Setting the pressure to reach a chosen mean nearest-neighbour distance in AgRu (Cmmm)

At which pressure does the mean nearest-neighbour distance of AgRu (Cmmm) come to 2.6536 Å? We accept results within 0.0020 Å. The calculations use PBEsol in VASP 6.6.1. The runs are limited to 0, 3, 6 and 9 GPa.

The first result, at 0 GPa, is 2.6649 Å. The result was too high, so the setting had to change. From physics, pressure usually brings the atoms closer together. This points to 6 GPa, which gave 2.6416 Å. Fitting a straight line to the last two runs, we expect the target at about 2.9 GPa. We run at 3 GPa, as close as we can get. The result is 2.6528 Å. So the target of 2.6536 Å is met within the tolerance. It took three runs.